This section asks one question. What biaxial strain in the (001) plane gives InP (zinc blende) a minimum direct gap of 0.431 eV, within 0.004 eV? Runs with LDA in Elk settle it. All structures were first relaxed with PBEsol. The calculations here used those structures. The available settings are -1.5, -0.75, 0, +0.75 and +1.5 %. No others can be used.

The first run, at -0.75 %, gives 0.440 eV. This is too high. One run does not show which way to go. So a second run is made at 0 %. It gives 0.430 eV. The value falls within the tolerance. The search took two runs in all.